Picking out one of the crystals that contain erbium by its transverse speed of sound

Goal: find, among 9 crystals that contain erbium, a crystal with a transverse speed of sound of 2.691 km/s, within 0.090 km/s. We run PET-OMat-S in UPET on one candidate at a time.

For each candidate, the volume per atom is already known from earlier calculations, as shown in the table.

```
candidate,structure,volume per atom (Å³)
ErZrC4,Pmmm,10.43
ErYZnCd,F-43m,24.43
ErNbC2,R-3m,13.07
ErZrHf2,Pmm2,24.16
ErSc,WC type,27.72
ErYCdHg,F-43m,25.73
ErTiC4,Pmmm,9.44
ThErAu2,Pmma,25.08
ErY3Ni4Sb4,P-43m,21.27
```

In crystals that contain erbium, the trend from earlier results is that the transverse speed of sound is mostly lower where the volume per atom is larger. We'll let that guide the choice.

First up is ErSc: 2.070 km/s.

Too low. Next is ErZrHf2, whose volume per atom is smaller at 24.16 Å³, and it gives 2.311 km/s.

Since the result is below the target, we pick ErY3Ni4Sb4 with its smaller volume per atom of 21.27 Å³. That gives 2.826 km/s.

Think of it as a window on volume per atom, from 21.27 Å³ up to 24.16 Å³. The results so far, together with the rule behind the search, say the crystal for 2.691 km/s belongs in there. No candidate we still have untried is inside the window. ErY3Ni4Sb4 is the closest, with 2.826 km/s.